### Looking through crystals that contain rubidium for a given volume per atom

Which of 13 crystals that contain rubidium has a volume per atom of 30.580 Å³, within 1.000 Å³? To find out, the volume per atom is calculated with PBE in GPAW for one candidate at a time.

The mean atomic mass of each candidate is already known and is listed in the table below.

| candidate | structure | mean atomic mass (u) |
|---|---|---|
| CsRbAu2 | Heusler | 153.1 |
| CsRb3Ga4S8 | C2 | 57.8 |
| RbK3Te4Se | R3m | 88.0 |
| RbScH4 | I-4m2 | 22.4 |
| Rb2ScAgBr6 | Fm-3m | 80.3 |
| RbMg2AsS | I-4m2 | 48.2 |
| RbNa3F4 | Cmmm | 28.8 |
| RbLaRu2O6 | P4/mmm | 52.3 |
| RbNiCl3 | P6_3/mmc | 50.1 |
| RbGeIBr2 | P4/mmm | 89.0 |
| RbPbIBr2 | P4/mmm | 115.9 |
| RbC8 | P6/mmm | 20.2 |
| RbInTe2 | I4/mcm | 113.9 |

Earlier results for crystals that contain rubidium show that those with a higher mean atomic mass mostly have a larger volume per atom. We use this to guide the choice among the candidates.

We begin with RbLaRu2O6, whose volume per atom comes out at 12.564 Å³. This is too low, so the next candidate should have a higher mean atomic mass. We take RbPbIBr2, with a mean atomic mass of 115.9 u, and obtain 45.614 Å³. A linear estimate based on the last two points places the target at a mean atomic mass of roughly 87.0 u. We therefore calculate RbK3Te4Se, whose mean atomic mass of 88.0 u is closest, and obtain 43.714 Å³. Since the value is too high, we choose CsRb3Ga4S8, which has a lower mean atomic mass of 57.8 u. The calculation yields 31.194 Å³. This value lies within the tolerance of the target, so this crystal is the one we were looking for.